Which of the crystals of three elements has the required shear modulus?

Here we search 9 crystals of three elements for a shear modulus of 24.30 GPa, allowing 2.00 GPa either way. Every calculation is a GFN1-xTB run in tblite 0.8.0, made for one candidate before moving on. We begin with the mean nearest-neighbour distance of each candidate, known from previous calculations and set out below.

| candidate | structure | mean nearest-neighbour distance (Å) |
|---|---|---|
| Si2Ge5Sn5 | Cm | 2.51 |
| Zr2Se3S | P2_1 | 2.64 |
| Al3Ga4As7 | C2 | 2.44 |
| Si4GeC5 | I-4m2 | 1.94 |
| B3AsN2 | C2/m | 1.57 |
| Al2AsP | C2 | 2.39 |
| GaIn2P3 | P3m1 | 2.50 |
| Al4As3P | Amm2 | 2.39 |
| Si6GeSn5 | Cm | 2.46 |

In earlier results for crystals of three elements, those with a larger mean nearest-neighbour distance have mostly had a lower shear modulus, so we choose candidates with this in mind.

We begin with Al2AsP, and its shear modulus is found to be 33.18 GPa. The result is above the target. The next candidate should have a larger mean nearest-neighbour distance, and GaIn2P3, at 2.50 Å, gives 29.60 GPa. That is too high, so we turn to a crystal with a larger mean nearest-neighbour distance: Si2Ge5Sn5, whose mean nearest-neighbour distance is 2.51 Å. It gives 23.62 GPa. That matches the target of 24.30 GPa, so this crystal is the one sought.